# Crystals that contain chlorine: screening by volume per atom

Among 11 crystals that contain chlorine, the one with a volume per atom of 29.3 Å³, within 0.8 Å³, is sought. Candidates are calculated one after another with PBEsol, using VASP 6.6.1. The mean atomic mass of each candidate is already known and is listed below.

| candidate | structure | mean atomic mass (u) |
|---|---|---|
| Sn2NClF4 | Pmmm | 45 |
| K2AgBiCl6 | Fm-3m | 61 |
| K4HCl3 | Pm-3m | 33 |
| Cs2CaCl4 | I4/mmm | 64 |
| K3BaSe2Cl | P4/mmm | 64 |
| TlClO4 | F-43m | 51 |
| In3Br2Cl | P-6m2 | 90 |
| Ag4Cl3F | P4/mmm | 70 |
| AlCuNCl | R3m | 35 |
| LiInCl2 | P4/mmm | 48 |
| Ca3Cu2Cl2O4 | I4/mmm | 35 |

In selecting candidates, use was made of the observation that crystals that contain chlorine with a higher mean atomic mass mostly have a larger volume per atom, according to earlier results. The first candidate is Cs2CaCl4, with a calculated volume per atom of 34.5 Å³. This result is too high, so a crystal with a lower mean atomic mass is taken next: TlClO4, with 51 u. It gives 17.9 Å³. From the last two results, a linear estimate gives a mean atomic mass of roughly 60 u. The nearest remaining candidate, K2AgBiCl6, has 61 u and gives 29.7 Å³. Its value lies within the tolerance, and it is thus the crystal sought.